Using rev-vdW-DF2 in VASP 6.6.1, we looked for the strain along [100] under uniaxial stress at which the volume per atom of BaPbO2 (Pma2) comes to 20.065 Å³, allowing a deviation of 0.010 Å³. The available runs are restricted to 0, +1, +2 and +3 %, and intermediate settings were not computed.

A first calculation at 0 % yields 19.983 Å³. The value so far is too low, and since stretching a crystal usually gives it more volume, the next run moved to +1 %, which gave 20.072 Å³. That is close enough to the target, 20.065 Å³, and the search stops here after two runs.